**Finding a given minimum optical phonon frequency among crystals of space group R3m**

The target is a minimum optical phonon frequency of 41 cm⁻¹, within 1 cm⁻¹. The candidates are 9 crystals of space group R3m. They are calculated one after the other with PET-OMat-S+D3(BJ) in UPET. The table lists the volume per atom of each candidate from earlier calculations.

| candidate | volume per atom (Å³) |
|---|---|
| K4PbSeC | 36.778 |
| BiAsTe2Se | 28.576 |
| Mg2PI | 28.936 |
| Mg2PCl | 24.164 |
| LiInTe2 | 31.674 |
| ScAsTeSe2 | 24.014 |
| Mg2PBr | 26.431 |
| Mg2AsI | 30.545 |
| BiSbSe3 | 27.368 |

Earlier results for crystals of space group R3m show that a larger volume per atom mostly goes with a lower minimum optical phonon frequency. This guides the choice among these candidates.

The search begins with Mg2PBr. The result is 47 cm⁻¹. Too high. Next comes BiAsTe2Se, whose volume per atom is larger at 28.576 Å³. Its result is 44 cm⁻¹. A straight line through the last two results puts the target at a volume per atom of about 30.721 Å³. Of the remaining candidates, Mg2AsI comes nearest, at 30.545 Å³. It gives 41 cm⁻¹. The search ends with Mg2AsI, at 41 cm⁻¹, after three runs.